The biaxial strain in the (010) plane that gives CoNiSiGe (P2_1/m) a chosen in-plane stress

Here, revPBE calculations in SIESTA 5.4.2 locate the biaxial strain in the (010) plane that gives CoNiSiGe (P2_1/m) an in-plane stress of 2.8 GPa to within 0.2 GPa. Only the settings -2, -1, +1 and +2 % are available for this search.

A first run at -1 % returns -1.0 GPa. The current value is too low. It is known that more stretching needs more tensile stress. This points the search to +1 %, and the run there gives 1.0 GPa.

A straight line through the last two runs reaches the target at about +2.8 %. The nearest available setting is +2 %, and it gives 2.7 GPa. This result is close enough to 2.8 GPa, and the search ends after three runs.